Finding the share of Sr replaced by Ca that gives BaSrO2 (P-6m2) a chosen density

We look for the share of Sr replaced by Ca at which BaSrO2 (P-6m2) has a density of 5.42 g/cm³. A result within 0.04 g/cm³ of this counts as a match. All runs use r2SCAN in VASP. Before we look for an answer, keep in mind that calculations can only be run at a fixed set of settings, namely 0, 33.3, 66.7 and 100 %.

As a starting point we choose 0 %, and the calculation gives 5.70 g/cm³. With 66.7 %, the next run gives 5.31 g/cm³. We chose this setting because the first run, made at one end of the range, gave a value that was too high, which leaves only the settings on one side. A linear estimate from the last two runs puts the target at about 48 %. The nearest setting we can use is 33.3 %, which gives 5.51 g/cm³. Here no available setting gives the target. The neighbouring settings 33.3 % and 66.7 % give results on either side of 5.42 g/cm³, yet both fall outside the tolerance. The nearest result comes from 33.3 %, which gives 5.51 g/cm³. If we draw a straight line between the two results, it meets the target at about 48 %.